Among 15 crystals of four elements, we seek one whose maximum zone-centre phonon frequency without LO shift is 1531.23 cm⁻¹, to within 30.00 cm⁻¹. Runs in UPET with PET-MAD-S 1.6 give the maximum zone-centre phonon frequency without LO shift candidate by candidate.

The table lists the mean nearest-neighbour distance of every candidate, taken from earlier calculations.

```
candidate           mean nearest-neighbour distance (Å)
Zn5Hg3SeS7 (P3m1)                                 2.384
Al4SbAsP2 (Cm)                                    2.425
Ba2MgWS6 (Fm-3m)                                  2.601
Hf2GeSnC2 (P3m1)                                  2.219
Li2MgGe2Sn (R3m)                                  2.670
LiGaPdH6 (P-31c)                                  1.777
GaInAsP (P-4m2)                                   2.477
Zr2TiSnS8 (C2/m)                                  2.505
YScInN3 (I4mm)                                    2.257
NbInPb2O6 (P4/mmm)                                2.155
GaIn2Sb2P (C2/m)                                  2.628
Ta2NbSbO10 (Amm2)                                 1.872
Mg2Cd2HgS5 (R3m)                                  2.497
GaIn5SbN5 (P3m1)                                  2.157
InSbS2O2 (Cmmm)                                   2.195
```

For crystals of four elements, earlier results link a larger mean nearest-neighbour distance to a lower maximum zone-centre phonon frequency without LO shift in most cases. The search uses this to pick candidates.

The search begins with InSbS2O2, whose maximum zone-centre phonon frequency without LO shift is 627.72 cm⁻¹. That is too low, so the next candidate has a smaller mean nearest-neighbour distance: LiGaPdH6, at 1.777 Å. It gives 1541.32 cm⁻¹. This is the crystal sought. The search takes two runs in all.